Calculations with PET-OMat-S in UPET are used to determine the pressure at which the lattice parameter a of Al3BN4 (P3m1) comes to 2.983 Å, within a tolerance of 0.001 Å. For this question we are restricted to runs at 0, 2, 4 and 6 GPa.

At 0 GPa, the initial run gives a value of 3.012 Å. The result up to this point is too high. It is known that pressure usually shortens the lattice parameters, so the setting has to be shifted accordingly, and with 4 GPa the calculation gives 2.992 Å. A straight line through the last two runs reaches the target at about 5.8 GPa. The nearest available setting is 6 GPa, and there the result is 2.983 Å. The target is met at 6 GPa, where the result is 2.983 Å. This took three runs.